**Finding the right number of layers for the band gap of SnPbO2 (P4/nmm)**

For SnPbO2 (P4/nmm), we want a band gap of 1.485 eV (within 0.100 eV) and ask which number of layers gives it. Calculations with revPBE+D3(BJ) in CP2K were used to find out. Only the settings 1, 2, 3 and 4 layers were possible for the runs.

The first run, at 4 layers, gives 0.689 eV. The value from the first run, at the extreme setting, was too low. With only one direction left to go, we moved on to 3 layers. This run gave 0.866 eV. The direction was right but the step too short. At 2 layers, further along, the result is 1.527 eV. That lies within the tolerance of the target, so no more runs are needed.